The question was which of 14 films that contain zirconium comes to a density of states near the Fermi level of 0.677 states/eV per atom, within 0.040 states/eV per atom. I calculated the density of states near the Fermi level one candidate at a time with PBE in VASP 6.6.1. The following table gives the mean nearest-neighbour distance of all the candidates, as found in earlier calculations.

| candidate | crystal structure | film | mean nearest-neighbour distance (Å) |
|---|---|---|---|
| ZrNb2N3(11-20) | – | 9 Å, Zr at the surface | 2.18 |
| ZrTiN2(110) | P4/mmm | 11.1 Å | 2.17 |
| ZrNiSi2(100) | Pmn2_1 | 9.7 Å | 2.44 |
| ZrNi(001) | – | 8 Å, Ni at the surface | 2.58 |
| ZrHfN2(110) | P4/mmm | 9.1 Å | 2.22 |
| ZrHf2CN2(10-10) | P-3m1 | 11.3 Å | 2.18 |
| ZrTiC2(010) | Pmmn | 6.8 Å | 2.20 |
| ZrSi(010) | Pnma | 3.8 Å | 2.57 |
| Zr2HfN3(10-10) | – | 8 Å, Hf at the surface | 2.23 |
| Zr2NiP(010) | P2_1/m | 3.6 Å | 2.43 |
| Zr2HfCN2(001) | Immm | 9.8 Å | 2.22 |
| ZrNiP2(100) | P4/nmm | 5.4 Å | 2.38 |
| Zr2CuOs(110) | P4/mmm | 9.2 Å | 2.74 |
| Zr4CuHg(101) | P4/mmm | 6.2 Å | 2.91 |

In earlier results for films that contain zirconium, the ones with a larger mean nearest-neighbour distance mostly have a higher density of states near the Fermi level too, so I picked candidates with that in mind. My first choice was Zr2NiP(010), and its density of states near the Fermi level turned out to be 1.240 states/eV per atom. That is too high, so next I took a crystal with a smaller mean nearest-neighbour distance: ZrTiN2(110), whose mean nearest-neighbour distance is 2.17 Å. It gave 0.425 states/eV per atom. A straight line through the last two results puts the target at a mean nearest-neighbour distance of about 2.25 Å. Of the crystals left, Zr2HfN3(10-10) comes nearest, at 2.23 Å, and it gave 0.386 states/eV per atom. Against expectation, the value for Zr2HfN3(10-10) drifted away from the target, a sign that the mean nearest-neighbour distance is not all that matters. I went on searching. To bring the value up, the next candidate needed a larger mean nearest-neighbour distance, so I took ZrNiP2(100) (2.38 Å), which gave 0.671 states/eV per atom. This is therefore the crystal the search was meant to find, reached after four runs.